The task is to find the thickness of a film with (110) faces at which the minimum direct gap of Ti2N2O (Cmc2_1) reaches 2.27 eV, within 0.01 eV. Each run is a PBE calculation in CP2K. The crystal structures were relaxed beforehand with a different method, PBEsol. Calculations can be performed at 5.1, 10.3, 15.4 and 20.5 Å only.

The initial run is made at 10.3 Å and gives 2.20 eV. With one result too low and no direction known, the next run goes to 20.5 Å. It gives 2.06 eV.

The last step went the wrong way. The next run is at 5.1 Å, on the other side, and gives 2.27 eV. That lies within the tolerance, which ends the search.